The ionisation energy of films with (11-20) faces: a search for a given value

Of 12 films with (11-20) faces, the aim was to identify one with an ionisation energy of 4.71 eV, to within 0.08 eV. The ionisation energy was obtained with PBE in GPAW, candidate by candidate.

Earlier calculations had provided the band gap for every candidate. These values are given in the following table.

```
candidate,crystal structure,film,band gap (eV)
LiCl(11-20),wurtzite,5.9 Å,5.8
CaZn2As2(11-20),P-3m1,8.4 Å,0.9
Sr2H3I(11-20),P-3m1,6.4 Å,2.7
SiGe(11-20),R-3m,"5.9 Å, H-capped",1.4
AlBN2(11-20),R3m,7.2 Å,2.0
CdSnTe2(11-20),R-3m,8.9 Å,0.4
Zn2SeS(11-20),P3m1,9.9 Å,2.1
InP(11-20),wurtzite,4.2 Å,2.0
Si3Ge4C(11-20),P3m1,3.8 Å,0.5
YInN2(11-20),R-3m,3.4 Å,0.4
Al2CS(11-20),R3m,8.7 Å,0.6
SiC(11-20),wurtzite,"6.2 Å, H-capped",3.4
```

Earlier results for films with (11-20) faces showed that those with a larger band gap mostly had a higher ionisation energy, and this guided the choice of candidates. The first candidate was InP(11-20), whose ionisation energy came out as 5.59 eV. The value exceeded the target, and Al2CS(11-20), whose band gap of 0.6 eV was smaller, was calculated next. It gave 4.60 eV. A straight line through the last two results gave about 0.8 eV for the band gap at the target. The candidate left closest to this was CaZn2As2(11-20), at 0.9 eV, and it gave 4.18 eV. With CaZn2As2(11-20), the value moved further from the target, against expectation. This indicated that other factors besides the band gap played a part, and the search continued. As the result lay below the target, SiGe(11-20) was taken next for its larger band gap of 1.4 eV, and it gave 4.76 eV. With this result the crystal being looked for had been found, after four runs.